The task is to find, among 10 crystals that contain nitrogen, a crystal whose Young's modulus is 380 GPa within 10 GPa. The calculations use MACE-MPA-0 in MACE 0.3.16. They are done one candidate at a time. The formation energy of every candidate is known from earlier calculations. Here they are.

| candidate | formation energy (eV/atom) |
|---|---|
| ScAl4InN6 (Cm) | -1.190 |
| ZrTi4N5 (R-3m) | -1.744 |
| Sc3GaIn2N6 (C2/m) | -0.841 |
| YAl4GaN6 (C2) | -1.000 |
| TiWN (P3m1) | -0.810 |
| GaInSbN (P3m1) | 0.074 |
| Si3N4 (I-43d) | -1.050 |
| Sc2Ga5InN8 (P-42m) | -0.662 |
| MgZn3Si4N8 (P1) | -0.945 |
| YAl3P2N2 (Cm) | -0.959 |

Earlier results on crystals that contain nitrogen help here. Where the formation energy is higher, the Young's modulus is mostly lower. The next candidate is chosen on this basis.

1. The first candidate is MgZn3Si4N8. Its Young's modulus comes out as 273 GPa.
2. Too low. The next choice is ScAl4InN6, whose formation energy is lower, at -1.190 eV/atom. Its result is 196 GPa.
3. The rule of thumb does not hold for ScAl4InN6. Its result moved away from the target. Clearly, the formation energy is not the only factor. We are below the target. We pick a crystal with a lower formation energy. That is ZrTi4N5, with -1.744 eV/atom, and it gives 375 GPa.

This crystal is the one sought. The search took three runs.